### A search among crystals of space group P3m1 that contain sulfur for a given minimum direct gap

The question here is which of 9 crystals of space group P3m1 that contain sulfur has a minimum direct gap of 1.09 eV, within 0.06 eV. The minimum direct gap is calculated one candidate at a time with r2SCAN in the unnamed code. Earlier calculations provide the formation energy for every candidate, as summarised below.

```
candidate   formation energy (eV/atom)
ZnS                              -1.00
Mg3Hg3SeS5                       -0.92
MgHgS2                           -0.94
Zn5CdSe2S4                       -0.90
MgZnS2                           -1.31
Mg4TeSe2S                        -1.39
AgGaS2                           -0.51
ZnCd5Se3S3                       -0.80
MgCdS2                           -1.25
```

Among crystals of space group P3m1 that contain sulfur, a higher formation energy has mostly gone together with a smaller minimum direct gap in earlier results. The search uses this as a guide. The first candidate is MgZnS2, and its minimum direct gap comes out as 3.05 eV. The result lies above the target. We therefore move to a higher formation energy and calculate ZnCd5Se3S3 (-0.80 eV/atom), which yields 1.10 eV. This crystal therefore meets the requirement, which completes the search.